### Looking among crystals that contain selenium for one with the wanted volume per atom

Which of these 11 crystals that contain selenium has a volume per atom of 23.916 Å³, within 0.400 Å³? To find out, I calculate the volume per atom for one candidate at a time with PBE+rVV10L in VASP. Below, each candidate is listed with its mean atomic mass, which was known beforehand.

```
candidate               mean atomic mass (u)
Re2SeS3 (P3m1)                          91.3
NbMoTe2Se2 (P-6m2)                     100.3
PtSnSe4 (P3m1)                         104.9
Cd2TeSe (P4mm)                         107.8
Hg2TeSe (P3m1)                         151.9
Sn2TeSe (Amm2)                         111.0
NaSc2AgTe2Se2 (P4/mmm)                  79.2
ReSeS (P-3m1)                           99.1
Mo2TeSeS2 (P3m1)                        77.1
WMoTe2Se2 (P-6m2)                      115.5
TiMoSe4 (Imma)                          76.6
```

Among crystals that contain selenium, a higher mean atomic mass has mostly gone with a larger volume per atom in earlier results. That helped decide which candidate to try.

First came Sn2TeSe. Its volume per atom came out at 29.206 Å³. The result lies above the target. The next candidate was Re2SeS3, with a lower mean atomic mass of 91.3 u, and it gave 18.230 Å³. A linear estimate from the last two results points to a mean atomic mass of about 101.5 u. I took NbMoTe2Se2, the nearest of those left with 100.3 u, and got 23.693 Å³. That matches the target of 23.916 Å³ within the tolerance, so this is the crystal I was looking for. It took three runs to find it.